Finding the strain along [0001] under uniaxial stress for a target density in Mn2NiCuSb2 (R3m)

Calculations with PET-OMat-S in UPET are used to find a suitable strain along [0001] under uniaxial stress for Mn2NiCuSb2 (R3m). The target is a density of 7.290 g/cm³. The tolerance is 0.005 g/cm³. Runs are possible only at the following settings: -1.6, -0.8, 0, +0.8 and +1.6 %.

At 0 %, the first run gives 7.262 g/cm³. The current value is too low. It is known that stretching a crystal usually lowers its density. The search therefore moves to -0.8 %, which gives 7.290 g/cm³. The result is close enough to the target. The search finishes after two runs.